At which biaxial strain in the (0001) plane does the density of ScGe2SbTe5 (P3m1) equal 6.156 g/cm³, within 0.020 g/cm³? LDA calculations in CP2K are used to answer this. Runs are available at -2, -1, 0, +1 and +2 % and at no intermediate or further settings.

The run at 0 % is the first and gives 6.301 g/cm³. So far the result is too high. From physics, stretching a crystal usually lowers its density. Accordingly, +1 % was run next, and it gave 6.227 g/cm³. From the last two runs, a linear estimate gives roughly +2.0 %. The next run is therefore at +2 %, the nearest possible setting, and gives 6.156 g/cm³. This meets the target within the tolerance. The search stops here, with three runs made in total.

For reference, the runs described above are collected in the table below in the order in which they were made.

| strain (%) | density (g/cm³) |
|---|---|
| 0 | 6.301 |
| 1 | 6.227 |
| 2 | 6.156 |